# Dependence of the bulk modulus of BN (zinc blende) on share of B replaced by Al

The aim is to find the share of B replaced by Al at which the bulk modulus of BN (zinc blende) reaches 237 GPa, within 7 GPa. Calculations with PBE in VASP are used to answer this. Runs can be carried out at 0, 25, 50, 75 and 100 %, and at no other settings.

At 50 %, the initial calculation yields 258 GPa. Too high a value after one run leaves the direction open, so 0 % is tried next and gives 374 GPa. Reversing direction after the wrong step, the next run is made at 75 % and yields 223 GPa. The target 237 GPa falls between the results for 50 % and 75 %, which are adjacent settings. Both miss the tolerance. Closest: 75 %, at 223 GPa. A straight line between the two results crosses the target near 65 %.

In order of execution, the runs are summarized in the table below.

```
share replaced (%),bulk modulus (GPa)
50,258
0,374
75,223
```